## The minimum direct gap of Ga7InP8 (P3m1) as a function of the biaxial strain in the (0001) plane

Using GPAW with HSE06@PBE, we search for the biaxial strain in the (0001) plane at which the minimum direct gap of Ga7InP8 (P3m1) equals 1.324 eV to within 0.020 eV. Before these calculations, the structures were relaxed with a different method, LDA. Calculations can be run only at the settings 0, +1, +2 and +3 %.

Our starting point is 0 %. There the result is 1.747 eV.

Too high at the first, end-of-range setting. That leaves settings on one side only. The next, +2 %, gives 1.468 eV.

A straight line through the last two runs reaches the target at about +3.0 %. The nearest setting available is +3 %, which gives 1.330 eV.

The value at +3 %, 1.330 eV, lies within the tolerance, and we stop here after three runs.